Among 12 crystals that contain magnesium, we seek one whose maximum zone-centre phonon frequency without LO shift is 245 cm⁻¹, to within 20 cm⁻¹. Each candidate is calculated in turn with WC, using SIESTA. We begin from the values of volume per atom found in earlier calculations, which are given for each candidate in the table.

| candidate | structure | volume per atom (Å³) |
|---|---|---|
| MgCdS2 | R3m | 24.1 |
| MgGa2As2 | R-3m | 21.6 |
| MgSiO3 | R32 | 8.8 |
| MgCuS2 | C2/m | 17.0 |
| MgF2 | rutile | 11.1 |
| MgHfN2 | I4_1/amd | 11.1 |
| MgZnTeSe | Pmm2 | 28.1 |
| MgSnN2 | P3m1 | 14.5 |
| MgS3 | P-42_1m | 21.7 |
| MgGa2Sb2 | R-3m | 26.4 |
| Mg2ZrSnO6 | P4/mmm | 13.3 |
| MgSc2S4 | spinel | 21.4 |

The choice is guided by a tendency seen in earlier results for crystals that contain magnesium: a larger volume per atom mostly goes with a lower maximum zone-centre phonon frequency without LO shift.

1. The first candidate is MgF2. Its maximum zone-centre phonon frequency without LO shift comes out as 510 cm⁻¹.
2. This is too high, so a crystal with a larger volume per atom is taken next: MgSc2S4, with a volume per atom of 21.4 Å³. It gives 363 cm⁻¹.
3. The result exceeds the target. We therefore turn to MgCdS2, whose volume per atom is larger at 24.1 Å³, and obtain 333 cm⁻¹.
4. The value lies above the target, which points to a crystal with a larger volume per atom. For MgGa2Sb2, with 26.4 Å³, the result is 251 cm⁻¹.

The result matches the target of 245 cm⁻¹ within the tolerance, so this is the crystal we were looking for.